Which of the 13 crystals that contain germanium has a Debye temperature of 417 K, within 20 K? To answer this, candidates were calculated one after another with LDA in VASP 6.6.1. The table below gives the mean nearest-neighbour distance of every candidate as known from previous calculations.

```json
[
  {"candidate": "ZnGeN2 (R3m)", "mean nearest-neighbour distance (Å)": 1.8593},
  {"candidate": "Ti2NiPtGe2 (P-4m2)", "mean nearest-neighbour distance (Å)": 2.4467},
  {"candidate": "Ge3As4 (P-43m)", "mean nearest-neighbour distance (Å)": 2.4585},
  {"candidate": "Ba6GeSnO2 (Fm-3m)", "mean nearest-neighbour distance (Å)": 2.8636},
  {"candidate": "SiGe (zinc blende)", "mean nearest-neighbour distance (Å)": 2.3836},
  {"candidate": "Mg2Ge (antifluorite)", "mean nearest-neighbour distance (Å)": 2.7300},
  {"candidate": "Al3Ni4Ge (Im-3m)", "mean nearest-neighbour distance (Å)": 2.4627},
  {"candidate": "GeO2 (rutile)", "mean nearest-neighbour distance (Å)": 1.8745},
  {"candidate": "Mg2SiGeO6 (R3)", "mean nearest-neighbour distance (Å)": 1.8401},
  {"candidate": "NaAlGe (half-Heusler)", "mean nearest-neighbour distance (Å)": 2.7045},
  {"candidate": "RuGe (P2_13)", "mean nearest-neighbour distance (Å)": 2.4346},
  {"candidate": "SiGe (P-6m2)", "mean nearest-neighbour distance (Å)": 2.3706},
  {"candidate": "ZrGeO4 (I-4m2)", "mean nearest-neighbour distance (Å)": 1.9164}
]
```

Earlier data for crystals that contain germanium suggest that the mean nearest-neighbour distance and the Debye temperature vary in opposite directions: where the mean nearest-neighbour distance is larger, the Debye temperature is mostly lower. The choice of candidates followed this pattern.

1. For the first candidate, SiGe (P-6m2), the calculation gave 452 K.
2. With the result above the target, the search moved to Ti2NiPtGe2, whose mean nearest-neighbour distance is larger at 2.4467 Å, and obtained 396 K.
3. A linear estimate based on the two latest results puts the target near a mean nearest-neighbour distance of 2.4182 Å. The nearest remaining candidate is RuGe, with 2.4346 Å, which yielded 404 K.

As the value lies within the tolerance, this is the crystal sought, found after three runs.